Adjusting biaxial strain in the (0001) plane to reach a specified minimum direct gap in ZrHfSnSe6 (P3m1)

The aim is to find the biaxial strain in the (0001) plane at which ZrHfSnSe6 (P3m1) has a minimum direct gap of 2.394 eV, within 0.009 eV. Each run is a PBE0@PBE calculation in GPAW. The structures used here come from an earlier relaxation with PBE+D3(BJ). Calculations are limited to -1, 0, +1 and +2 %.

A first calculation at −1 % yields 2.314 eV. Too low at the extreme setting, so the next run moves inward. At +1 % the result is 2.453 eV. A straight line through the last two runs reaches the target at about +0.2 %. The nearest available setting is 0 %, which gives 2.391 eV. This is within the tolerance, and the search ends after three runs.